Calculations with PBEsol in VASP were run to find the biaxial strain in the (001) plane that brings the basal-plane lattice thermal conductivity at 300 K of SiO2 (rutile) to 78.10 W/(m K), within 3.00 W/(m K). Only the following settings are available for the runs: -2, -1, 0, +1 and +2 %.

With the first setting, 0 %, the value is 64.86 W/(m K). This is below the target, and one run does not show which way to go, so a second run is made at +1 %. It gives 51.16 W/(m K). According to a straight line through the last two runs, about −1.0 % should meet the target. The run at −1 %, the closest setting, gives 79.59 W/(m K). With this, the search is complete after three runs.